## Finding the strain along [0001] under uniaxial stress that gives Co3IrRu3 (P3m1) a chosen density

The task is to find the strain along [0001] under uniaxial stress at which Co3IrRu3 (P3m1) has a density of 12.510 g/cm³, to within 0.009 g/cm³. The calculations use PBE in VASP 6.6.1. Only the following settings are available for runs: -3, -2, -1 and 0 %.

We begin at 0 % and obtain 12.445 g/cm³. Our current result is too low. We know that stretching a crystal usually lowers its density, and this tells us to move to -1 %. There the value is 12.510 g/cm³. That is within the tolerance, and the search is complete.